The question was at which pressure the mean nearest-neighbour distance of CaAg2S2 (P-3m1) reached 2.521 Å, within 0.008 Å. We answered it with r2SCAN calculations in VASP. The answer had to come from runs at 0, 5, 10 and 20 GPa. Those were the only settings allowed.

At 0 GPa, the first run gave 2.682 Å. We had a value that was too high. The physics was clear: pressure usually brings the atoms closer together. So 10 GPa came next. Its result was 2.581 Å. We drew a straight line through the last two results. It hit the target near 15.9 GPa. We ran the closest setting, 20 GPa, and got 2.516 Å. That met the tolerance. The search was over after three runs.